From a set of 15 crystals of three elements, a crystal with a formation energy of −0.95 eV/atom is sought, with a tolerance of 0.10 eV/atom. The formation energy is computed for one candidate at a time using SevenNet-l3i5 in SevenNet 0.13.0. Earlier calculations provide the mean nearest-neighbour distance for every candidate, as summarised in the following table.

| candidate | structure | mean nearest-neighbour distance (Å) |
|---|---|---|
| V2InC | P6_3/mmc | 2.2615 |
| ZrSnO3 | cubic perovskite | 2.2725 |
| Cd2PbS3 | Imm2 | 2.6154 |
| PtSiPb | half-Heusler | 2.7727 |
| TiNiGe | Pnma | 2.4523 |
| Hf2GeO6 | C222 | 1.8373 |
| Mg3SiO5 | R3m | 1.8362 |
| Si6GeSn5 | P31m | 2.5562 |
| RbScO2 | P6_3/mmc | 2.3529 |
| MgTiO3 | cubic perovskite | 2.0800 |
| B3SbP2 | Cmc2_1 | 2.0152 |
| FeAsSe | P2_1/c | 2.3443 |
| CdPtSi | half-Heusler | 2.6665 |
| MgHf2O5 | Cmcm | 2.0262 |
| GaIn2P3 | P3m1 | 2.4770 |

In earlier results for crystals of three elements, those with a larger mean nearest-neighbour distance have mostly shown a higher formation energy. The search makes use of this relation when selecting candidates.

1. The first calculation is carried out for FeAsSe and yields a formation energy of −0.36 eV/atom.
2. The value lies above the target. The search therefore moves to V2InC, whose mean nearest-neighbour distance of 2.2615 Å is smaller, and obtains −0.39 eV/atom.
3. Being above the target, this result points to a crystal with a smaller mean nearest-neighbour distance. MgTiO3, whose mean nearest-neighbour distance is 2.0800 Å, gives −2.51 eV/atom.

After three runs, the workflow stops with no result in the required range. The selection rule, applied to the values computed so far, indicates a mean nearest-neighbour distance between 2.0800 Å and 2.2615 Å for the wanted crystal. None of the candidates not yet computed lies in this range. The value closest to it is −0.39 eV/atom, obtained for V2InC.